We ask at which biaxial strain in the (0001) plane the band gap of GaAlN2 (P3m1) reaches 2.50 eV within 0.01 eV, and answer this with PBEsol calculations in VASP 6.6.1. We compute this quantity only at 0, +0.8, +1.6 and +2.4 %.

Starting at 0 %, we obtain a value of 2.73 eV.

Because the first run sits at an extreme setting and its value exceeds the target, every remaining candidate lies on one side. The next run uses +1.6 % and yields 2.63 eV.

The last step goes the right way but not far enough, so we continue to +2.4 %, which gives 2.50 eV.

With this value inside the tolerance around the target of 2.50 eV, the search concludes.

The following table collects every run in the order we carried it out.

| strain (%) | band gap (eV) |
|---|---|
| 0 | 2.73 |
| 1.6 | 2.63 |
| 2.4 | 2.50 |